We sought, among 13 crystals of space group P3m1, a crystal with a formation energy of −0.9046 eV/atom to within 0.0400 eV/atom. Candidates were calculated one after another with PBEsol using SIESTA 5.4.2. Values of the mean nearest-neighbour distance from earlier calculations are collected for all candidates in the following table.

```
candidate,mean nearest-neighbour distance (Å)
Zn6TeSeS4,2.3652
Si4GeC3,1.9564
Hg6TeSe4S,2.6485
Al2WMoN4,1.9047
NiWMo,2.6276
Zn6Cd2Se3S5,2.3902
InCuAuSn,2.6682
Hg6TeSeS4,2.5792
Al4GaInN6,1.9203
Cd6TeSeS4,2.5586
Ti2AlRu,2.6287
SiGeSn2,2.5905
BaGa4Sn,2.8914
```

For crystals of space group P3m1, earlier results indicate that the formation energy is mostly higher where the mean nearest-neighbour distance is larger. The search made use of this relation. The first candidate, InCuAuSn, gives a formation energy of −0.0761 eV/atom. The value lies above the target. The next candidate, Si4GeC3, has a smaller mean nearest-neighbour distance of 1.9564 Å and gives 0.0565 eV/atom. The outcome for Si4GeC3 does not follow the rule of thumb, suggesting that the mean nearest-neighbour distance accounts for only part of the variation. To lower the result, we selected a crystal with a smaller mean nearest-neighbour distance: Al2WMoN4, at 1.9047 Å. Its calculation yields −0.8918 eV/atom. This crystal thus satisfies the target of −0.9046 eV/atom within the tolerance and is the one sought.